Choosing the share of O replaced by Se to tune the bulk modulus of BaO (rock salt)

Question: which share of O replaced by Se gives BaO (rock salt) a bulk modulus of 71 GPa, to within 2 GPa? Runs with VASP at the PBE level settle it. No setting other than 0, 25, 75 and 100 % can be run.

The run at 25 % comes first and gives 52 GPa. The value is too low. With only one point, the direction is unclear, so we try 100 %, which gives 36 GPa. That moved away from the target. Going the other way, to 0 %, gives 70 GPa. That matches 71 GPa within tolerance, so the search stops here, after three runs.